Using UPET 0.3.1 and PET-OMat-S, the maximum zone-centre phonon frequency without LO shift of 15 crystals of space group P3m1 is calculated candidate by candidate until one reaches 285.90 cm⁻¹ within 20.00 cm⁻¹.

Before starting, we collect the mean nearest-neighbour distance of each candidate from earlier calculations in a table.

```json
[
  {"candidate": "TiNb3Co8", "mean nearest-neighbour distance (Å)": 2.4858},
  {"candidate": "KNaNbSe2", "mean nearest-neighbour distance (Å)": 2.8403},
  {"candidate": "Co8NiMo", "mean nearest-neighbour distance (Å)": 2.4657},
  {"candidate": "In7Pd2Sn3", "mean nearest-neighbour distance (Å)": 2.8924},
  {"candidate": "MgCdCu2O4", "mean nearest-neighbour distance (Å)": 2.0123},
  {"candidate": "Mg2Cu4Te3S3", "mean nearest-neighbour distance (Å)": 2.3622},
  {"candidate": "ZrWN", "mean nearest-neighbour distance (Å)": 2.1820},
  {"candidate": "MnNiTeSe", "mean nearest-neighbour distance (Å)": 2.6170},
  {"candidate": "Ti3Nb5C4", "mean nearest-neighbour distance (Å)": 2.2974},
  {"candidate": "GaB3P2N2", "mean nearest-neighbour distance (Å)": 1.8078},
  {"candidate": "MnCoNi2", "mean nearest-neighbour distance (Å)": 2.4568},
  {"candidate": "Hf3Ge2SnC2", "mean nearest-neighbour distance (Å)": 2.3765},
  {"candidate": "SiGe2Pb", "mean nearest-neighbour distance (Å)": 2.5398},
  {"candidate": "Ga2InBAs4", "mean nearest-neighbour distance (Å)": 2.3679},
  {"candidate": "AlGaIn4N6", "mean nearest-neighbour distance (Å)": 2.0525}
]
```

Since earlier results for crystals of space group P3m1 show that a larger mean nearest-neighbour distance mostly comes with a lower maximum zone-centre phonon frequency without LO shift, the mean nearest-neighbour distance serves as a guide.

1. The first candidate is Mg2Cu4Te3S3, whose maximum zone-centre phonon frequency without LO shift comes out as 363.44 cm⁻¹.
2. To bring the value down, Co8NiMo is calculated (mean nearest-neighbour distance 2.4657 Å, larger): 279.65 cm⁻¹.

Here we have found the crystal in question, and no further run is needed.